This page tracks a search for the pressure that brings the volume per atom of ZrTiO4 (P-4m2) to 9.92 Å³ within 0.04 Å³, with each run done in VASP 6.6.1 at the PBEsol level. Because runs can only be done at 0, 5, 10 and 20 GPa, the question has to be settled at one of these settings.

Starting from 0 GPa, the result is 10.40 Å³.

Our current value is too high. Physics points the way here: pressure lowers the volume per atom. Following that, we moved to 10 GPa and obtained 9.91 Å³. The result is within the tolerance, which completes the search after two runs.